# Looking through films that contain gallium for the right ionisation energy

We have 9 films that contain gallium and want one whose ionisation energy is 2.309 eV, give or take 0.020 eV. The ionisation energy is calculated with vdW-DF-C09 in SIESTA 5.4.2, one candidate at a time. Before these calculations, we relaxed all structures with PBEsol.

Earlier calculations already give the band gap of each candidate, listed below.

| candidate | crystal structure | film | band gap (eV) |
|---|---|---|---|
| GaIn2As3(010) | Cc | 12.6 Å | 0.75 |
| Ba3GaN3(0001) | P6_3/m | 14.2 Å | 0.54 |
| GaP(110) | – | 8 Å, P at the surface | 1.15 |
| Ga2AsP(110) | – | 8 Å, As at the surface | 0.98 |
| GaInO3(0001) | R-3 | 4.7 Å | 1.36 |
| Li3Al2GaO6(010) | C2/m | 4.3 Å | 2.40 |
| Al3Ga2AsP4(11-20) | R3m | 7.8 Å | 1.19 |
| Ga2PN(11-20) | P3m1 | 5.3 Å | 1.06 |
| AlGa5N6(10-10) | P31m | 4.8 Å | 1.43 |

Previous calculations on films that contain gallium show a pattern: where the band gap is larger, the ionisation energy is mostly higher as well. This steers our choice.

The first candidate is GaIn2As3(010), and it gives 4.915 eV.

The value is too high, so we went for Ba3GaN3(0001), which has a smaller band gap of 0.54 eV. It gives 2.312 eV.

This is the one we were looking for, found after two runs.